In this part we want to find which of 13 crystals that contain aluminium has a bulk modulus of 71.19 GPa, within 6.00 GPa. The bulk modulus is calculated for one candidate at a time with PET-OMAD-S in UPET.

Here are the formation energies of all the candidates, as found in earlier calculations.

```
candidate	formation energy (eV/atom)
Y2Al2SiGe (C2/m)	-0.7004
Al2Ga6Sb2AsP5 (Pm)	-0.3082
Al3Ga3P5N (Pmm2)	-0.4149
Al2Ga3InP6 (P1)	-0.4149
Ti2Al3C4 (P6_3/mmc)	-0.4353
YAlGa2N4 (P2/m)	-0.7483
Li3MgAl4 (P-4m2)	-0.0758
TiAl2B6 (R-3m)	-0.3839
Al3AsP2 (Imm2)	-0.5211
AlGaAg2Te4 (I-4)	-0.2460
Mg5Al3 (Amm2)	0.0296
AlCu2Ag (R3m)	-0.0948
AlGaIn2S6 (R3)	-0.6786
```

Among crystals that contain aluminium, earlier results show that a lower bulk modulus is mostly found where the formation energy is higher. This guided our choice. The first candidate is Li3MgAl4, and its bulk modulus comes out as 46.09 GPa. This is lower than we want, so we went to AlGaAg2Te4, whose formation energy of −0.2460 eV/atom is lower. We get 46.63 GPa. This is too low, so next we tried a crystal with a lower formation energy: TiAl2B6, whose formation energy is −0.3839 eV/atom. It gives 218.85 GPa. From a straight line through the last two results, the target lies at a formation energy of about −0.2657 eV/atom. The nearest candidate left is Al2Ga6Sb2AsP5, with −0.3082 eV/atom, giving 67.96 GPa. This matches 71.19 GPa within the tolerance, so the search is over.